Finding a target density within crystals that contain bismuth

Using PBE+D3(BJ) in GPAW, I calculate the density of 15 crystals that contain bismuth one at a time until one gives 4.823 g/cm³ within 0.100 g/cm³. Each candidate's mean atomic mass is known beforehand and appears below.

```
candidate           mean atomic mass (u)
NbBiCl (P3m1)                      112.4
TaBiC2 (P6_3mc)                    103.5
BiSbBr6 (C2)                       101.3
VBiSe2S2 (Pm)                       80.3
NbBiTe4 (P-6m2)                    135.4
GaBi (zinc blende)                 139.4
SiGeBi2Cl2 (Pmm2)                   98.3
NbBiSe2S2 (Pm)                      87.3
Bi4AsTe4Br (C2/m)                  150.1
Bi3SbTe6 (Cm)                      151.4
Bi2SbAsTe5Se (Pm)                  133.2
NbBiBr8 (C2/m)                      94.1
BiSb3Te2Se4 (Pm)                   114.5
Bi2SbTe3 (P3m1)                    153.8
BiSb7Te12 (R3m)                    129.6
```

Earlier results for crystals that contain bismuth show that those with a higher mean atomic mass mostly have a higher density. I used this to choose among the candidates.

Starting with GaBi, I obtain a density of 7.228 g/cm³. To bring the value down, I pick NbBiBr8, with a lower mean atomic mass (94.1 u), and get 4.860 g/cm³. So this crystal is the one I was looking for, found after two runs.